Which of 13 crystals of space group I-42d has a volume per atom of 32.2 Å³, within 0.7 Å³? The volume per atom is calculated with WC in SIESTA, one candidate at a time. Each candidate comes with a known mean atomic mass:

```
candidate  mean atomic mass (u)
CdSnSb2                     119
InCuSe2                      84
AgInTe2                     119
InAlSb2                      96
CdSiAs2                      73
AgGaS2                       60
ZnGeN2                       42
MgSiAs2                      51
CdCN2                        38
ZnGeAs2                      72
MgGeAs2                      62
GeSe2                        77
MgCdTe2                      98
```

Earlier results for crystals of space group I-42d link mean atomic mass and volume per atom: where the mean atomic mass is higher, the volume per atom is mostly larger. This rule guides the search. First up is CdCN2, with a result of 16.8 Å³. The value falls short, so the next candidate has a higher mean atomic mass: InAlSb2 (96 u), giving 32.0 Å³. Its result matches the target of 32.2 Å³ within the tolerance, and the search stops after two runs.